**Locating the biaxial strain in the (0001) plane at which Si5Ge4C (R3m) reached the desired volume per atom**

The search concerned Si5Ge4C (R3m): at which biaxial strain in the (0001) plane would its volume per atom be 20.20 Å³, within 0.04 Å³? It was carried out with SevenNet-0 in SevenNet 0.13.0. Calculations could be performed at 0, +1, +2 and +3 %, and at these settings alone.

Starting at 0 %, the calculation gave 19.45 Å³. The current result was too low. As stretching a crystal usually gives it more volume, the setting was moved to +2 %, where the value came out at 19.96 Å³.

A straight line through the two most recent runs met the target at roughly +2.9 %. Since +3 % was the nearest available setting, it was taken next. It gave 20.21 Å³. This lay within the tolerance of the target, and the search ended there after three runs.

The following table gathers all the runs in the order in which they were made.

```
strain (%)  volume per atom (Å³)
0                          19.45
2                          19.96
3                          20.21
```